# Screening films with (110) faces for a chosen ionisation energy

Target: an ionisation energy of 4.57 eV, with a tolerance of 0.10 eV, from a pool of 10 films with (110) faces. We calculate candidates one by one with PBE in VASP 6.6.1. We used structures already relaxed with LDA and did not relax them again. Earlier calculations provide the band gap for every candidate, listed in the following table.

```
candidate        crystal structure                    film  band gap (eV)
Na2S(110)             antifluorite                   6.8 Å           2.10
Ge(110)                     I4/mmm        12.2 Å, H-capped           0.58
AlN(110)               zinc blende                  18.5 Å           2.87
PbTe(110)                rock salt                  13.5 Å           0.68
MgO(110)                         –  8 Å, Mg at the surface           2.88
InCuTe2(110)                 I-42d                   6.5 Å           0.20
K2Se3(110)                  Cmc2_1                  17.9 Å           0.87
MgV2O6(110)                   C2/m                  12.7 Å           2.54
SnPb2TeSe2(110)             I4/mmm                   9.2 Å           0.26
NbBO4(110)                I4_1/amd                   8.7 Å           2.83
```

The choice follows a trend seen for films with (110) faces. Earlier results show that a larger band gap mostly comes with a higher ionisation energy.

We start with SnPb2TeSe2(110): 3.93 eV.

The result falls short, so we pick K2Se3(110), whose band gap is larger at 0.87 eV. We get 4.22 eV.

Below the target, so a larger band gap is next: Na2S(110) with 2.10 eV. Result: 4.50 eV.

That matches the target 4.57 eV within the tolerance, so this is the crystal we wanted.